Choice of biaxial strain in the (010) plane to reach a specified mean nearest-neighbour distance for SnPb5Se6 (P2/m)

The aim is to find the biaxial strain in the (010) plane at which the mean nearest-neighbour distance of SnPb5Se6 (P2/m) reaches 3.0710 Å, to within 0.0020 Å. This is answered with r2SCAN calculations in VASP. It should be borne in mind that the workflow permits runs at -0.8, 0, +0.8 and +1.6 % alone.

A first calculation at 0 % returns 3.0623 Å.

It is known that stretching a crystal usually moves its atoms apart. With the present value too low, the search therefore moves to +1.6 %, which returns 3.0789 Å.

The last two points, joined by a straight line, meet the target at around +0.84 %. Taking the nearest available setting, +0.8 %, the result is 3.0723 Å.

This is within tolerance of the target, so the search ends here.